For WMoSe4 (P-6m2), we search for the biaxial strain in the (0001) plane that brings the volume per atom to 20.167 Å³ within 0.060 Å³. Each run is a GFN1-xTB calculation in tblite. We can run the calculation at -1.2, 0, +1.2 and +2.4 %, and at no other setting.

We start at 0 % and obtain 19.350 Å³.

The result so far is too low, and stretching a crystal usually gives it more volume. On that basis the search continues with +1.2 %, which returns 19.757 Å³.

A straight line through the last two runs reaches the target at about +2.4 %. The nearest available setting is +2.4 %, which gives 20.158 Å³.

Since this is within the tolerance, we stop here.